The aim is to find, among 13 crystals of space group Pm that contain oxygen, a crystal with a density of 5.883 g/cm³ within 0.200 g/cm³. Candidates are calculated one after another with PBE in Quantum ESPRESSO 7.5. The table below lists the mean atomic mass of each candidate, which is already known.

| candidate | mean atomic mass (u) |
|---|---|
| Na2H2SO | 16.0 |
| MgZn2CdO4 | 41.4 |
| W2SiGeO8 | 49.7 |
| Mg3Hg5O8 | 75.2 |
| La2YScO6 | 50.8 |
| TaNb3O10 | 44.3 |
| Ba3SrZr4O12 | 52.8 |
| Li2H2SO | 10.7 |
| Mg3Cd5O8 | 47.7 |
| SiGePb2O8 | 53.6 |
| Mg3Zn5O8 | 33.0 |
| La2LuYO6 | 63.8 |
| ZrHfSi2O8 | 37.8 |

Earlier results indicate that, for crystals of space group Pm that contain oxygen, the density is mostly higher where the mean atomic mass is higher. The choice of candidates follows this pattern. The first candidate is Mg3Cd5O8, and its density comes out as 5.275 g/cm³. The result lies below the target. The next candidate therefore has a higher mean atomic mass: Ba3SrZr4O12, at 52.8 u, which gives 5.883 g/cm³. This crystal is the one that was looked for, and the search ends here.